Using VASP 6.6.1 with r2SCAN, I determine at which biaxial strain in the (001) plane the density of MnCoNi3Pd3 (P-4m2) is 10.15 g/cm³, to within 0.01 g/cm³. The protocol allows runs at -3, -2, -1 and 0 % and at no other settings.

Run 1 is at 0 %. It gives 9.86 g/cm³. The last run left the value too low. Given that stretching a crystal usually lowers its density, the next setting should be −2 %. With it I get 10.05 g/cm³. I estimate the target at about −3.1 % with a straight line through the previous two runs. Running at −3 %, the nearest setting, I obtain 10.15 g/cm³. That meets the target of 10.15 g/cm³ within the tolerance, and the search ends after three runs.